Calculations with HSE06 in VASP were used to determine the biaxial strain in the (11-20) plane at which ZnS (P6_3mc) attains a minimum direct gap of 3.22 eV, within 0.01 eV. Each structure had been relaxed with r2SCAN before the present calculations. Within this study, runs can be made at -0.8, 0, +0.8 and +1.6 % and at no other setting.

We started at -0.8 %, which gives 3.44 eV. 0 % was tried next, because the first run, made at the end of the range of settings, gave a value that was too high and left candidates on one side only. It gave 3.41 eV. That step was correct in direction but too short. At +0.8 %, further on, the result is 3.31 eV. Linear estimation from the last two results places the target near +1.52 %, so we ran +1.6 %, which yields 3.21 eV. No further settings were tried, as this value falls within the tolerance. The search thus required four runs.